# A target bulk modulus among crystals that contain aluminium

There are 13 crystals that contain aluminium to choose from. We want a bulk modulus of 121 GPa, with a tolerance of 6 GPa. UPET 0.3.1 computes one candidate at a time with PET-OMat-S.

From earlier calculations we have the following volumes per atom.

```
candidate,structure,volume per atom (Å³)
Lu6AlGaC2,P4/mmm,21.1
Y3Al2InN6,P31m,15.2
SrAl3Ga,Cmmm,21.9
AlAgTeS,I2_12_12_1,26.3
Al6As5P,P3m1,23.1
Ti3NbAl6Ni2,P2/m,15.0
Al4SbAs2N,Pm,20.8
Al2Ni3Pt3,Pmmm,13.2
Al2Ru,Cmcm,14.0
Al3CoNiRh,P4mm,12.4
Al6Sb2As3P,Pm,25.2
Al5As3P2,R3m,22.4
Al3Ru3W2,P-6m2,14.7
```

Earlier results for crystals that contain aluminium show a pattern. Those with a larger volume per atom mostly have a lower bulk modulus. This guides the choice.

Al2Ru is calculated first. Its bulk modulus is 161 GPa.

The value is too high. We choose Y3Al2InN6, whose volume per atom is larger, at 15.2 Å³. It returns 122 GPa.

This crystal is the one we were looking for. The search ends.